## Finding the biaxial strain in the (0001) plane that gives ZrMnO3 (R3c) a chosen density

Which biaxial strain in the (0001) plane gives ZrMnO3 (R3c) a density of 5.24 g/cm³? A deviation of up to 0.01 g/cm³ is accepted. The density is calculated with r2SCAN in VASP. Only -0.75, 0, +0.75 and +1.5 % are open to calculation.

The first run, at 0 %, gives 5.31 g/cm³. So far the result is too high. We know that stretching a crystal usually lowers its density. That points to +0.75 %, which gives 5.27 g/cm³.

Assuming a straight line through the last two runs, the target falls at about +1.31 %. The nearest setting, +1.5 %, gives 5.24 g/cm³. Close enough to the target of 5.24 g/cm³. The search ends after three runs.